## Locating the thickness of a film with (010) faces at which Ni3Pd2PtSi3 (Amm2) attains a target mean nearest-neighbour distance

At what thickness of a film with (010) faces does Ni3Pd2PtSi3 (Amm2) attain a mean nearest-neighbour distance of 2.3541 Å, to within 0.0006 Å? Calculations with MACE-MPA-0 in MACE 0.3.16 are used to answer this. Within this study, a crystal can be evaluated at 5.2, 10.5, 15.7 and 21 Å only.

Starting at 5.2 Å, one obtains 2.3440 Å. The first run used the extreme setting, and the value it gave is too low. Only settings on one side of the range remain, so 15.7 Å is tried next. It gives 2.3538 Å. The run at 15.7 Å gives 2.3538 Å, which lies within the tolerance. The search thus ends after two runs.